Selection of films that contain arsenic with a given surface energy

We search 9 films that contain arsenic for a surface energy of 0.926 J/m², within 0.010 J/m², calculating one candidate at a time with MACE-MPA-0+D3(BJ) in MACE 0.3.16. Earlier calculations give the mean nearest-neighbour distance for every candidate, as shown in the following table.

| candidate | crystal structure | film | mean nearest-neighbour distance (Å) |
|---|---|---|---|
| Ga4InAs2P3(11-20) | R3m | 6.0 Å | 2.38 |
| In3AsP2(11-20) | P3m1 | 6.2 Å | 2.54 |
| Al2SbAs(11-20) | P3m1 | 10.4 Å | 2.49 |
| Na2LiGaAs2(110) | Cmce | 9.2 Å | 2.66 |
| In2AsP(11-20) | R3m | 8.6 Å | 2.56 |
| In5Sb2As3(11-20) | R3m | 6.6 Å | 2.67 |
| Al5As3P2(11-20) | R3m | 7.9 Å | 2.38 |
| Ga5As2P3(100) | I-4m2 | 5.9 Å | 2.35 |
| In6SbAs2P3(10-10) | P31m | 19.2 Å | 2.58 |

Among films that contain arsenic, a larger mean nearest-neighbour distance has mostly gone with a lower surface energy in earlier results, and the search uses this as a guide.

Starting with Al2SbAs(11-20), the result is 0.693 J/m². Being below the target, this calls for a smaller mean nearest-neighbour distance. Ga5As2P3(100), at 2.35 Å, gives 0.929 J/m². The crystal matches the target value 0.926 J/m² within the tolerance, which ends the search.